At what pressure does the mean nearest-neighbour distance of TaN (WC type) reach 2.2176 Å, within 0.0020 Å? We answer this with PET-MAD-S 1.6 calculations in UPET. The settings open to us are limited to 0, 3, 6 and 12 GPa.

At 0 GPa the result is 2.2223 Å. Pressure usually brings the atoms closer together, as is well established. With the value too high, the search moves to 6 GPa and obtains 2.2061 Å. The last two points, joined by a straight line, meet the target at about 1.7 GPa. We used 3 GPa, the nearest setting, which gives 2.2139 Å. The target of 2.2176 Å is bracketed by 0 GPa and 3 GPa, which sit next to each other among the settings. Neither result is within the tolerance. 3 GPa is the nearer, at 2.2139 Å, and a straight line between the two reaches the target at about 1.7 GPa.

For reference, the table below gives every run in the order it was made.

```
pressure (GPa),mean nearest-neighbour distance (Å)
0,2.2223
6,2.2061
3,2.2139
```